At which biaxial strain in the (0001) plane does the minimum direct gap of WSeS (P-3m1) equal 1.326 eV, within 0.020 eV? optB88-vdW calculations in VASP 6.6.1 are used to answer this. Before the calculations, the structures were relaxed using PBE+D3(BJ). Runs are available at -2, -1, 0, +1 and +2 % and at no intermediate or further settings.

At -2 %, the first calculation gives 1.430 eV. With the first run at the edge of the range giving too high a value, the search could only move in one direction. -1 % was therefore used next and gave 1.333 eV. Since this is close enough to 1.326 eV, the search is complete.